For AlN (wurtzite), we look for the thickness of a film with (10-10) faces at which the electron affinity comes to 3.045 eV, within 0.009 eV. Each run is a calculation with PBEsol in VASP. Calculations are available only at the following settings: 8.1, 10.8, 13.5 and 16.2 Å.

The first run, at 8.1 Å, gives 3.132 eV.

Since the first run already sat at one end of the range of settings and its value was too high, the remaining candidates all lie on one side of it. Of these, 13.5 Å comes next, and it gives 2.981 eV.

The target lies between the results at 8.1 Å and 13.5 Å, so the next run is at 10.8 Å, between the two. It gives 3.041 eV.

The result lies within the tolerance, so no further runs are needed.